## Finding the pressure that gives BaO (rock salt) a chosen bulk modulus

The pressure is adjusted until the bulk modulus of BaO (rock salt) lies within 1 GPa of 92 GPa. Each run uses PBEsol as implemented in VASP 6.6.1. The available runs cover the settings 0, 1.5, 3 and 6 GPa. No other setting can be run.

The search begins at 0 GPa, which gives 78 GPa. The first run was made at an extreme setting. Its result was too low. This left only the settings on one side as candidates. The next choice was 1.5 GPa, which gave 85 GPa. Drawing a straight line through the last two points places the target near 3.0 GPa. At 3 GPa, the nearest setting, the result is 92 GPa. The result meets the target of 92 GPa within the tolerance. No further run is needed, and the search ends after three runs.